Goal: a minimum direct gap of 3.59 eV, within 0.09 eV, among 12 crystals that contain molybdenum. Method r2SCAN+D3(BJ)-ATM, program unnamed, one crystal per run.

Mean atomic mass of each candidate, already known:

| candidate | structure | mean atomic mass (u) |
|---|---|---|
| Ta2Mo2O11 | R-3m | 48.7 |
| WMo3S8 | Cm | 60.7 |
| MoPBr | P6_3mc | 68.9 |
| WMoSeS3 | P3m1 | 75.8 |
| WMoSe4 | P-6m2 | 99.3 |
| MoSeS | P-6m2 | 69.0 |
| CdMoTeO6 | P-42_1m | 48.0 |
| Mo4Te3Se5 | Pm | 96.8 |
| WMoSe2S2 | P-6m2 | 83.6 |
| MoSeS | P6_3mc | 69.0 |
| WMoS4 | P-6m2 | 68.0 |
| MoSeS | Pnma | 69.0 |

For crystals that contain molybdenum, earlier results give a trend: where the mean atomic mass is higher, the minimum direct gap is mostly smaller. The choice of candidates follows this.

1. The first candidate, MoSeS (P6_3mc), gives 1.62 eV.
2. This is too low, so the next candidate has a lower mean atomic mass: CdMoTeO6, with 48.0 u. It gives 3.59 eV.

This is the crystal sought. Search closed.